### Finding the pressure at which HfPdWSi (Pmmm) reaches a target density

The task is set for HfPdWSi (Pmmm). At which pressure does its density come to 12.958 g/cm³, within 0.030 g/cm³? Calculations with PBE in the unnamed code are used to answer this. The runs are limited to 0, 2.5, 5 and 10 GPa.

The first run is made at 0 GPa. It gives 12.778 g/cm³. The present value is too low. The side to search is set by a known relation: pressure raises the density. Accordingly 2.5 GPa is used. It yields 12.948 g/cm³. This lies within the tolerance of the target. The search is finished after two runs.